We want the minimum direct gap of YAlO3 (R-3c) at 5.026 eV, within 0.010 eV, and need the biaxial strain in the (0001) plane that gets us there. Method: PBEsol, program: VASP. The available settings are limited to 0, +0.5, +1 and +1.5 %, and the answer must be sought among these.

Run 1 at 0 % gives 5.082 eV. Since the first run already used an extreme setting and its value was too high, the search can only move one way. +0.5 % is next and gives 5.028 eV. That is within the tolerance, so the search stops here after two runs.